Finding the right biaxial strain in the (001) plane for the density of YNiSb (half-Heusler)

To find the biaxial strain in the (001) plane at which YNiSb (half-Heusler) has a density of 7.121 g/cm³ (within 0.020 g/cm³), I did a series of PBEsol runs with Quantum ESPRESSO 7.5. I should mention that I'm limited to 0, +1.2, +2.4 and +3.6 %, and runs at any other setting aren't possible.

To begin with I did a run at 0 % and got 7.259 g/cm³.

Because stretching a crystal usually lowers its density, a value that is too high tells you which side of the range to search. I therefore went to +1.2 % and got 7.131 g/cm³. That falls within the tolerance, so no further runs were needed.